Among 12 point defects in crystals that contain cobalt, we want the one whose substitution energy lies within 0.090 eV of 0.413 eV. We calculate the substitution energy for one candidate at a time with PBEsol, using VASP. The table below lists the change in volume per atom of each candidate, taken from earlier calculations.

\begin{tabular}{lrrr}
\hline
candidate & crystal structure & defect & change in volume (\%) \\
\hline
ScCo3B2 & P6/mmm & Ta-doped, cell of 36 atoms & -0.617 \\
VCoSb & half-Heusler & W-doped, cell of 24 atoms & 1.053 \\
Nb4Co4Sn3Pb & P-43m & As-doped, cell of 24 atoms & -1.507 \\
Hf4CoIr3Sb4 & P-43m & Sn-doped, cell of 24 atoms & 0.235 \\
Zr4Co7Si6 & Im-3m & Cu-doped, cell of 34 atoms & 1.345 \\
AlFeCo2 & Heusler & Mn-doped, cell of 32 atoms & 0.049 \\
NbCo2 & cubic Laves & V-doped, cell of 24 atoms & -1.137 \\
TaNbCo6 & P4/mmm & Mo-doped, cell of 32 atoms & -0.518 \\
Ti2CoAuGe2 & Pmn2\_1 & Ag-doped, cell of 24 atoms & -0.112 \\
Co2NiSi6 & P-3m1 & Zn-doped, cell of 36 atoms & 1.672 \\
CoNi3Si8 & Cmmm & As-doped, cell of 24 atoms & 1.889 \\
Ti3Co3SiGe2 & P-6 & Pb-doped, cell of 27 atoms & 3.175 \\
\hline
\end{tabular}

For point defects in crystals that contain cobalt, previous results indicate that the substitution energy mostly rises with the change in volume per atom: a larger change in volume per atom tends to mean a higher substitution energy. The choice of candidate follows this trend. Starting with Mo-doped TaNbCo6, we obtain 0.756 eV. Since the value is too high, the next choice is As-doped Nb4Co4Sn3Pb, whose change in volume per atom of -1.507 % is smaller. It yields 0.011 eV. The last two results, joined by a straight line, indicate a change in volume per atom of about -0.973 %. The next candidate is therefore V-doped NbCo2, whose change in volume per atom of -1.137 % is closest, and the calculation gives 0.378 eV. This crystal meets the target of 0.413 eV within the tolerance, so it is the one we were looking for, found after three runs.